# The biaxial strain in the (110) plane required for a chosen in-plane stress in GaCuSe2 (I-42d)

The problem is to find the biaxial strain in the (110) plane at which the in-plane stress of GaCuSe2 (I-42d) reaches 2.185 GPa, within 0.200 GPa. Calculations with r2SCAN in VASP are used to answer it. Calculations are available only at the following settings: -1.6, -0.8, +0.8 and +1.6 %.

We begin at +0.8 %, which yields 1.060 GPa. Because more stretching needs more tensile stress, a result that is too low tells us on which side of the current setting to look. The next run uses +1.6 % and yields 2.058 GPa. This value is close enough to 2.185 GPa, and the search is complete after two runs.